### Finding the pressure at which NiSi2 (fluorite) has the wanted change in volume per atom

At which pressure does NiSi2 (fluorite) reach a change in volume per atom of −3.3 %, within 0.4 %? We settle this with PBEsol calculations done in VASP. The calculations can be done at 4, 8, 12 and 16 GPa and at no other settings.

At 4 GPa, the starting point, the result is −2.4 %. The first run already used the setting at the end of the range, and its value came out too high. Only settings on one side remain, so the next run used 12 GPa, which gave −6.3 %. With the target lying between the results at 4 GPa and 12 GPa, the next setting is 8 GPa, and it yields −4.5 %. No available setting meets the tolerance. The neighbours 4 GPa and 8 GPa bracket the target of −3.3 %, yet both miss it. Of the two, 4 GPa comes closest with −2.4 %, and interpolating linearly between them puts the target near 5.7 GPa.